### Which pressure gives the band gap we want for YCl3 (P6_3/m)

This search looks for the pressure at which the band gap of YCl3 (P6_3/m) hits 4.061 eV to within 0.002 eV, using PBEsol as implemented in VASP. The setup allows runs at 0, 1, 2 and 3 GPa and at nothing in between.

We start at 2 GPa and get 4.056 eV. That is too low, and a single run does not tell us which way to go, so we make a second run at 1 GPa. It gives 4.033 eV.

Since the last step took us further off, the next setting is 3 GPa, on the opposite side. It yields 4.067 eV. We stop here with no setting that works. The results for 2 GPa and 3 GPa lie on either side of 4.061 eV, and these two settings are next to each other, so there is nothing in between to try. Neither is within the tolerance. The closest is 2 GPa, giving 4.056 eV, and a straight line between the two results crosses the target at about 2.5 GPa.